For MnSe (NiAs type), runs with PBEsol in Quantum ESPRESSO 7.5 were used to locate the pressure that gives a net spin moment per atom of 2.013 μB ± 0.050 μB. The search is restricted to the computed settings, namely 0, 4, 8 and 16 GPa.

The search begins at 8 GPa, where the result is 1.526 μB. The value is lower than required. A second run, at 0 GPa, is needed to see which way it changes, and it gives 1.987 μB. This is within the tolerance, and the search ends here.